**Finding the pressure that gives SnPbAs2 (R3m) the right density**

Calculations with LDA in SIESTA 5.4.2 are used to track down the pressure at which the density of SnPbAs2 (R3m) comes to 6.710 g/cm³, allowing a margin of 0.030 g/cm³. Because runs can only be performed at 0, 1, 2 and 4 GPa, the question comes down to choosing among these settings.

To begin with, a run at 0 GPa gives 6.056 g/cm³. It is known that pressure raises the density. Since the value found so far is too low, the search shifts accordingly to 2 GPa, where the result is 6.440 g/cm³.

On a linear estimate, the target lies at about 3.4 GPa. The nearest setting that can be used is 4 GPa, and it gives 6.719 g/cm³. This result is close enough to the target of 6.710 g/cm³, and the search stops.